Screening crystals that contain tin by minimum direct gap

There are 10 crystals that contain tin to choose from, and the aim is a minimum direct gap of 0.955 eV, within 0.200 eV. Each candidate's minimum direct gap is computed separately at the HSE06 level in VASP. Previous calculations provide the formation energy for all of the candidates. These values are given below.

```
candidate    structure  formation energy (eV/atom)
Li8ZrSnO8         Amm2                       −2.23
SiSn6O8          F-43m                       −1.59
SiSnPb2O8         Immm                       −1.40
ZnSnO3          I4/mcm                       −1.27
MgAg2SnSe4       I-42m                       −0.61
Sr2ZrSnO6       P4/mmm                       −2.86
Sn2PbTe3         P-3m1                       −0.34
MgSn2Pb2Se5       Imm2                       −0.65
SnPb5S6           C2/m                       −0.51
BaSrSnO4        Cmc2_1                       −2.45
```

Among crystals that contain tin, a higher formation energy has generally gone together with a smaller minimum direct gap in earlier results. The search makes use of this.

For Sn2PbTe3, the first crystal calculated, the minimum direct gap is 0.524 eV.

Being too low, the result points towards a lower formation energy. The choice falls on MgAg2SnSe4 (−0.61 eV/atom), which gives 1.083 eV.

This is the crystal that was looked for, and no further candidates need be examined.